Which of these 12 point defects in crystals that contain carbon reaches a change in volume per atom of 4.22 %, to within 0.20 %? To find out, we run PBEsol calculations in VASP, one crystal after another.

From earlier calculations, the distance to the site's neighbours of every candidate is already known:

```
candidate,crystal structure,defect,mean distance to neighbours (Å)
Si2GeC,Cm,25% As,2.380
W2C,P-31m,5.56% Ti,2.100
Zr3MoC4,R-3m,6.25% B,2.307
VSiC2,R3m,"In-doped, cell of 28 atoms",2.194
Hf5CN4,Immm,12.5% Cl,2.519
Si3Ge2SnC2,Pmm2,"25% Bi, +3% biaxial strain in the (001) plane",2.711
Hf6C5N,C2/m,8.33% Zr,2.309
Si3SnC4,Amm2,"As-doped, cell of 32 atoms",2.310
Ti2TaAlC2,P6_3mc,16.7% Nb,2.140
HfTiCN,P4mm,"O-doped, cell of 32 atoms",2.268
Si4SnC5,I-4m2,"N-doped, cell of 50 atoms",1.932
Si2Ge3C,P3m1,"Sb-doped, cell of 24 atoms",2.563
```

Among point defects in crystals that contain carbon, a larger distance to the site's neighbours has mostly gone with a larger change in volume per atom in earlier results, and the search uses this to choose candidates.

We start with Si2GeC with 25% As, which gives 0.19 %.

We need to go up, so we try Sb-doped Si2Ge3C, whose distance to the site's neighbours of 2.563 Å is larger. The calculation gives 3.18 %.

The last two results, joined by a straight line, point to a distance to the site's neighbours near 2.627 Å. Running Si3Ge2SnC2 with 25% Bi, whose distance to the site's neighbours of 2.711 Å is the nearest among those left, gives 4.27 %.

Since the value is within the tolerance, this is the crystal the search was meant to find.